For TiTaRe2 (Pmmm), the volume per atom depends on biaxial strain in the (010) plane. The aim is a value of 15.18 Å³, within 0.03 Å³. The calculations are done with PBEsol in SIESTA. The settings at which a calculation may be performed are restricted to -1, 0, +1 and +2 %.

Start at 0 %. The result is 15.34 Å³. So far the result was too high. It is known that stretching a crystal usually gives it more volume. That pointed to -1 % as the next setting. The run gave 15.17 Å³. The value is close enough to the target. No further runs are needed.